## Selection of a crystal with a given formation energy from crystals that contain tantalum

This search determines which of 11 crystals that contain tantalum reaches a formation energy of -0.691 eV/atom within 0.100 eV/atom. The formation energy is obtained with MACE-MPA-0 in MACE, for one candidate per run.

For each candidate, the mean nearest-neighbour distance from earlier calculations is as follows.

| candidate | mean nearest-neighbour distance (Å) |
|---|---|
| HfTaN (P4/nmm) | 2.2637 |
| TaNbRuW (F-43m) | 2.7699 |
| Ti3Ta (Fm-3m) | 2.8158 |
| Hf3Ta3Al2C4 (P3m1) | 2.3380 |
| Ti2Ta2Si3Ge (Pmm2) | 2.5442 |
| TaNb2AlCN3 (Pmm2) | 2.1485 |
| Li2TaNbO6 (P4/mmm) | 2.1146 |
| HfTa3N4 (P4/mmm) | 2.1697 |
| Ta3Pt3SiGe2 (P-6) | 2.5048 |
| Ca3LaTaAl3O12 (Amm2) | 2.0131 |
| TaMo2 (Fmmm) | 2.7189 |

Earlier results for crystals that contain tantalum show that those with a larger mean nearest-neighbour distance mostly have a higher formation energy. This guides the choice of candidates. Candidate 1: HfTa3N4. Calculated formation energy: -1.168 eV/atom. Since the value falls short of the target, the search moves to a larger mean nearest-neighbour distance. Hf3Ta3Al2C4, at 2.3380 Å, gives -0.706 eV/atom. The search is complete: the crystal sought has been identified after two runs.